**What biaxial strain in the (111) plane gives GaAs (zinc blende) the isotopically pure lattice thermal conductivity at 300 K we want?**

At which biaxial strain in the (111) plane does the isotopically pure lattice thermal conductivity at 300 K of GaAs (zinc blende) reach 34.6 W/(m K), give or take 0.3 W/(m K)? Calculations with PET-OMat-S in UPET can answer that. The possible settings are -3, -1.5, 0 and +1.5 %. Runs at other values are not an option.

We start at 0 % and get 31.4 W/(m K).

That lies below the target. To see which way to go, a second run is made at +1.5 %, and it gives 27.7 W/(m K).

The linear estimate from the last two runs is about −1.3 %. The nearest setting to that is −1.5 %, and the run there gives 33.6 W/(m K).

The result moved toward the target without reaching it. A run further on, at −3 %, gives 35.3 W/(m K).

No setting hits the target. The target of 34.6 W/(m K) lies between the results for −3 % and −1.5 %, two neighbouring settings, yet neither comes within the tolerance. The closest is −3 %, at 35.3 W/(m K). A straight line between the two results would reach the target at about −2.4 %.